The question is which of 13 crystals of space group Pnma has a minimum direct gap of 1.67 eV, within 0.20 eV. The minimum direct gap is calculated one candidate at a time with PBE in Quantum ESPRESSO. For each candidate, the volume per atom is already available from earlier calculations. These values are collected in the following table.

<table>
<tr><th>candidate</th><th>volume per atom (Å³)</th></tr>
<tr><td>Sr2WO5</td><td>14.113</td></tr>
<tr><td>LaScO3</td><td>13.552</td></tr>
<tr><td>YAlO3</td><td>10.470</td></tr>
<tr><td>CaH2</td><td>11.876</td></tr>
<tr><td>MgCO3</td><td>9.982</td></tr>
<tr><td>MgSiO3</td><td>8.401</td></tr>
<tr><td>Sc2Se3</td><td>21.321</td></tr>
<tr><td>Sc2PbS4</td><td>21.863</td></tr>
<tr><td>PbF2</td><td>16.884</td></tr>
<tr><td>ZrSO5</td><td>16.495</td></tr>
<tr><td>In2O3</td><td>12.748</td></tr>
<tr><td>SrH2</td><td>14.917</td></tr>
<tr><td>YF3</td><td>12.916</td></tr>
</table>

Earlier results for crystals of space group Pnma show that those with a larger volume per atom mostly have a smaller minimum direct gap. This trend guides the choice of candidates. The first candidate is LaScO3. Its minimum direct gap comes out as 3.97 eV. Too high, so we move to a larger volume per atom. The candidate is PbF2, at 16.884 Å³. The calculation yields 4.59 eV. Contrary to expectation, PbF2 moved the result away from the target. The volume per atom is only a rough guide. To bring the value down, Sc2PbS4 is taken next, with a larger volume per atom of 21.863 Å³. It gives 1.77 eV. This crystal meets the requirement. The search ends after three runs.